This search targets a band gap of 3.37 eV (within 0.03 eV) for TeO3 (R-3c), varying the biaxial strain in the (11-20) plane. All runs use HSE06 in VASP 6.6.1. Structural relaxation was done separately, with r2SCAN. Runs can be performed at -4.5, -3, -1.5 and 0 %, but not at any intermediate setting.

The first calculation, at 0 %, yields 2.87 eV. A value that is too low at an end setting leaves only one direction open. Moving that way, we try −3 % next and find 3.29 eV.

Going further in the same direction, to −4.5 %, yields 3.42 eV. Between the neighbouring settings −4.5 % and −3 % the result passes through 3.37 eV, yet neither run falls within the tolerance. Of the two, −4.5 % is closer, giving 3.42 eV. Interpolating linearly, we expect the target at roughly −3.9 %.

The table below lists all runs described above, in the order in which they were made.

```
strain (%)  band gap (eV)
0                    2.87
−3                   3.29
−4.5                 3.42
```